### Screening crystals of four elements for a target volume per atom

Among 11 crystals of four elements, the task is to find a crystal whose volume per atom is 11.6 Å³ to within 0.1 Å³. The volume per atom is calculated with PBE+U, in VASP, candidate by candidate.

The table gives the known mean atomic mass for every candidate.

```
candidate	mean atomic mass (u)
Sr4V2NiO10 (I4/mmm)	39.47
LiNi2AgF6 (Cmcm)	34.62
VNi2BiO6 (Cmcm)	47.33
EuMgIn3Pd (P2_1/m)	104.52
BaLuMn4O7 (Cc)	49.54
Cr3Co2NiO8 (R-3m)	32.90
Ba3FeRhO6 (R-3c)	60.61
V3Cd2NiO8 (P-1)	40.31
Sr2VO3F (P4/nmm)	41.88
NaNiNO4 (Pnma)	22.81
MgFe3Hg3O8 (C2/m)	61.44
```

For crystals of four elements, earlier data link a higher mean atomic mass to a larger volume per atom in most cases, and this steers the selection.

A first calculation, for VNi2BiO6, gives 13.5 Å³. That is too high. The next candidate has a lower mean atomic mass: LiNi2AgF6 (34.62 u), which gives 11.6 Å³. This crystal is the one sought, and the search ends.